Finding a crystal with a wanted density of states near the Fermi level among crystals that contain scandium

Among 16 crystals that contain scandium, one with a density of states near the Fermi level of 0.19 states/eV per atom, within 0.03 states/eV per atom, is sought. Candidates are calculated one at a time with PBE in VASP. Earlier calculations give the mean nearest-neighbour distance of each candidate, as listed below.

```json
[
  {"candidate": "KScNb2O6 (Amm2)", "mean nearest-neighbour distance (Å)": 2.09},
  {"candidate": "ScPd3 (Cu3Au type)", "mean nearest-neighbour distance (Å)": 2.83},
  {"candidate": "Sc2Al3Fe (R-3m)", "mean nearest-neighbour distance (Å)": 2.73},
  {"candidate": "Sc4Te3O3 (P2/m)", "mean nearest-neighbour distance (Å)": 2.41},
  {"candidate": "ScCoPd (Imma)", "mean nearest-neighbour distance (Å)": 2.62},
  {"candidate": "LiScMn2O4 (P4/mmm)", "mean nearest-neighbour distance (Å)": 2.02},
  {"candidate": "ScAl2P3 (P-6m2)", "mean nearest-neighbour distance (Å)": 2.55},
  {"candidate": "Li2ScVRh4 (R-3m)", "mean nearest-neighbour distance (Å)": 2.53},
  {"candidate": "ScAgC2 (P4/nmm)", "mean nearest-neighbour distance (Å)": 1.81},
  {"candidate": "Sc2AlGaP4 (P4/mmm)", "mean nearest-neighbour distance (Å)": 2.59},
  {"candidate": "ScHf2Nb (Pmm2)", "mean nearest-neighbour distance (Å)": 3.05},
  {"candidate": "ScCd2Ru (Heusler)", "mean nearest-neighbour distance (Å)": 2.90},
  {"candidate": "Ca2ScAuO4 (P4/mmm)", "mean nearest-neighbour distance (Å)": 2.23},
  {"candidate": "ScV2IN2 (P-6m2)", "mean nearest-neighbour distance (Å)": 2.16},
  {"candidate": "ScTaS2 (P-3m1)", "mean nearest-neighbour distance (Å)": 2.56},
  {"candidate": "ScZn3B (Pm-3m)", "mean nearest-neighbour distance (Å)": 2.29}
]
```

Earlier results for crystals that contain scandium show that those with a larger mean nearest-neighbour distance mostly have a higher density of states near the Fermi level, and this guides the choice.

The search starts with KScNb2O6, which gives 0.34 states/eV per atom. That is too high, so a crystal with a smaller mean nearest-neighbour distance comes next: LiScMn2O4, with 2.02 Å. It gives 0.28 states/eV per atom. Too high, so the search moves to a smaller mean nearest-neighbour distance. ScAgC2, at 1.81 Å, gives 0.22 states/eV per atom. ScAgC2 meets the target with 0.22 states/eV per atom, after three runs.